The question was which of 13 films with (111) faces has an electron affinity of 4.2 eV, to within 0.2 eV. I calculated the electron affinity for one candidate at a time with PBE in Quantum ESPRESSO.

The table below gives the mean nearest-neighbour distance for each candidate, taken from earlier calculations.

```
candidate      crystal structure                               film  mean nearest-neighbour distance (Å)
Rb2TiCl6(111)              Fm-3m                              5.9 Å                                2.601
RbNaS(111)                     –             9 Å, Na at the surface                                3.304
SrF2(111)               fluorite                              6.8 Å                                2.496
Rb2S(111)                      –             9 Å, Rb at the surface                                3.391
RbKS(111)                      –              9 Å, K at the surface                                3.354
PbF2(111)               fluorite                              6.9 Å                                2.451
Cu2O(111)                  Pn-3m                             12.4 Å                                1.859
Si4Cl(111)                     –  13 Å, H-capped, Cl at the surface                                2.249
BaCl2(111)              fluorite                              4.3 Å                                3.218
Cs2SnI6(111)               Fm-3m                             13.9 Å                                3.178
CdF2(111)                      –             10 Å, F at the surface                                2.375
Si4Br(111)                     –  13 Å, H-capped, Br at the surface                                2.316
Ag2O(111)                  Pn-3m                             11.1 Å                                2.087
```

Within films with (111) faces, earlier results point to a smaller electron affinity for those with a larger mean nearest-neighbour distance in most cases, so I used that as a guide.

First up was BaCl2(111), at 2.0 eV.

Since the result is below the target, I picked SrF2(111), whose mean nearest-neighbour distance is smaller, at 2.496 Å. It came out at 1.4 eV.

The result for SrF2(111) moved away from the target, against the rule of thumb, so the mean nearest-neighbour distance is clearly not all that counts. With the result too low, I turned to Cu2O(111), which has a smaller mean nearest-neighbour distance (1.859 Å), and obtained 4.3 eV.

So this is the crystal in question, and the search ended after three runs.